## Search for a target formation energy among crystals that contain titanium

We search 12 crystals that contain titanium for a formation energy of -0.6124 eV/atom, within 0.1000 eV/atom, calculating one candidate at a time with MACE-MPA-0 in MACE 0.3.16. The table below lists the mean nearest-neighbour distance of each candidate from earlier calculations.

```
candidate,mean nearest-neighbour distance (Å)
Sr2TiSnO6 (P4/m),2.1224
Ti2TaNbO8 (Immm),2.0113
TiAlBi2O6 (P4/mmm),2.0666
Ti5Sn3 (P6_3/mcm),2.7506
Ti2TaCo6 (C222),2.4672
TiNbVN3 (I4mm),2.0639
Hf5TiN6 (C2/m),2.2403
TiTa3Zn2Si2 (Fmm2),2.7392
Ti5NiPd2Si8 (Pm),2.4496
ZrTiSi2 (Cmmm),2.6176
BaTiO3 (I4/m),1.9967
Zr2Ti2Al3Ga (P2/m),2.9030
```

Since earlier results for crystals that contain titanium mostly pair a larger mean nearest-neighbour distance with a higher formation energy, the candidates are chosen accordingly.

The search begins with Sr2TiSnO6. Its formation energy is -2.8143 eV/atom.

This lies below the target. With its larger mean nearest-neighbour distance of 2.7506 Å, Ti5Sn3 is calculated next and gives -0.3528 eV/atom.

Joining the last two results by a straight line gives about 2.6843 Å as the mean nearest-neighbour distance for the target. TiTa3Zn2Si2, with 2.7392 Å, is nearest among those left and gives -0.1998 eV/atom.

The result for TiTa3Zn2Si2 moved away from the target, against the rule of thumb, so the mean nearest-neighbour distance is not all that counts. The search continues. Being above the target, this calls for a smaller mean nearest-neighbour distance. ZrTiSi2, at 2.6176 Å, gives -0.5430 eV/atom.

This crystal meets the target of -0.6124 eV/atom within the tolerance, and the search stops.